Searching among crystals of three elements for a wanted density of states near the Fermi level

Our question: among 9 crystals of three elements, which one has a density of states near the Fermi level of 0.53 states/eV per atom, to within 0.02 states/eV per atom? Each candidate is calculated separately with r2SCAN in GPAW. The following table collects the mean nearest-neighbour distance of each candidate from earlier calculations.

```
candidate,structure,mean nearest-neighbour distance (Å)
LaGa2Pd2,I4/mmm,2.689
Cu5RhMo2,Amm2,2.553
ZnReN2,P6_3/mmc,2.162
TiNbMo2,Imm2,2.710
TaNb2P3,Cm,2.540
Al4CuRu,R-3m,2.505
NbWSi4,Amm2,2.593
ZnHgAs,half-Heusler,2.802
Zr6In2Ni,P-62m,2.841
```

A useful pattern from earlier results: among crystals of three elements, a larger mean nearest-neighbour distance mostly comes with a higher density of states near the Fermi level. We will use this as a guide. Starting with ZnReN2, we get a density of states near the Fermi level of 0.24 states/eV per atom. The result is below the target. Following the rule of thumb, we move to a larger mean nearest-neighbour distance and choose Al4CuRu (2.505 Å), which gives 0.36 states/eV per atom. We are below the target, so we go to NbWSi4, whose mean nearest-neighbour distance of 2.593 Å is larger. This gives 0.53 states/eV per atom. We are now close enough to the target of 0.53 states/eV per atom, and this crystal is the one we wanted.